Adjustment of the biaxial strain in the (0001) plane to reach a chosen volume per atom for MgZn4Cd3O8 (P3m1)

This workflow searches for the biaxial strain in the (0001) plane that brings the volume per atom of MgZn4Cd3O8 (P3m1) to 14.3 Å³ (tolerance 0.1 Å³). Each run is a MACE-MPA-0 calculation in MACE. The permitted settings are fixed at -2, -1, 0, +1 and +2 %, and no other values can be requested.

The search begins with a run at 0 %. The result is 14.0 Å³.

At this point the result is too low. It is known that stretching a crystal usually gives it more volume, so the search moves to +1 %, obtaining 14.1 Å³.

A straight line through the last two runs reaches the target at about +3.0 %. The nearest available setting is +2 %, which gives 14.3 Å³.

The result is close enough to 14.3 Å³, and the search stops here after three runs.